We searched 14 films with (100) faces for one with an electron affinity of 2.834 eV, within 0.100 eV, computing the electron affinity of each candidate in turn with SCAN in VASP. The geometries used here come from earlier relaxations with PBEsol.

The table below lists the band gap of each candidate, as known from earlier calculations.

```
candidate         crystal structure                    film  band gap (eV)
SiO2(100)                  P4_12_12                  10.0 Å          2.697
HfO2(100)                    Pca2_1                  10.4 Å          4.568
LiAlBr4(100)                   Cmmm                  16.8 Å          1.187
OsSbSe(100)                  P2_1/c                  11.7 Å          0.220
Si5Ge(100)                     Imm2         7.8 Å, H-capped          1.445
AlIn2Cu3O6(100)                C2/m                  14.1 Å          0.415
La3Ga3Se2O7(100)                  –  8 Å, Se at the surface          1.481
NbNO(100)                    I4_1md                   3.9 Å          2.191
Zr3Se2O4(100)                     –  8 Å, Se at the surface          2.197
RbNaLi2O2(100)               Pmn2_1                   3.4 Å          1.884
Si2GeN4(100)                 P2_1/m                  13.5 Å          1.424
Sc2GeTe4(100)                 I-4m2                   8.7 Å          0.563
BaBiBrO2(100)                  I4mm                   4.1 Å          2.977
KIO3(100)                    P2_1/m                   8.3 Å          3.825
```

Since films with (100) faces with a larger band gap have mostly shown a smaller electron affinity in earlier results, the candidates are chosen with this in mind.

The search began with Si2GeN4(100), with a result of 5.699 eV.

This is too high, so we turned to a crystal with a larger band gap: KIO3(100), whose band gap is 3.825 eV, gives 2.742 eV.

This lies within the tolerance around the target of 2.834 eV, so this crystal is the one sought, found after two runs.